Among 13 crystals of space group C2, we seek one with a minimum optical phonon frequency of 112.2 cm⁻¹ to within 4.0 cm⁻¹, calculating the minimum optical phonon frequency with PET-MAD-S 1.6+D3(BJ) in UPET 0.3.1 for one candidate at a time. The candidates are listed below together with their bulk modulus, as obtained in earlier calculations.

```
candidate    bulk modulus (GPa)
Si3Ge3N8                 246.03
Sc2In2N3F3               118.67
Pt2SnSe4S2                41.39
Sc2In2Sb3F3               40.66
Al2Cu2SeS3                82.25
BiSbBr6                   12.89
Ga3In2P5                  75.22
V2AuSbO7                  35.73
Ga3In2N5                 170.32
Al2Ag2TeSe3               53.99
Ga3In2As5                 61.27
Ga2Cu2SeS3                77.90
Sc2In2As3F3               46.65
```

Earlier results for crystals of space group C2 indicate that those with a higher bulk modulus mostly also have a higher minimum optical phonon frequency, and this trend guides the choice of candidates.

1. For the first candidate, Ga2Cu2SeS3, the calculated minimum optical phonon frequency is 64.2 cm⁻¹.
2. With the value too low, a higher bulk modulus is sought, and Sc2In2N3F3 (118.67 GPa) is selected. It returns 113.2 cm⁻¹.

This crystal therefore meets the criterion of 112.2 cm⁻¹, and the search concludes after two runs.